This search concerns HgRuP2 (R3m). We want the pressure at which its Fermi velocity is 4.06 ×10⁵ m/s, within 0.01 ×10⁵ m/s. All runs use revPBE in GPAW 26.7.0. The crystal structures were relaxed beforehand with another method, r2SCAN. Pick the setting from this list: 0, 1.5, 3 and 6 GPa. Other values cannot be run.

The search starts at 1.5 GPa, with a result of 3.91 ×10⁵ m/s. This is too low. One run does not show which way to go. So we make a second run at 0 GPa. It gives 3.86 ×10⁵ m/s.

From the last two runs, a straight line points to about 6.0 GPa. We use 6 GPa, the nearest available setting. The result is 4.06 ×10⁵ m/s. That meets the target of 4.06 ×10⁵ m/s. No more runs are needed.

The following table gives each run from the steps above, in the order they were made.

```
pressure (GPa)  mean Fermi velocity (×10⁵ m/s)
1.5                                       3.91
0                                         3.86
6                                         4.06
```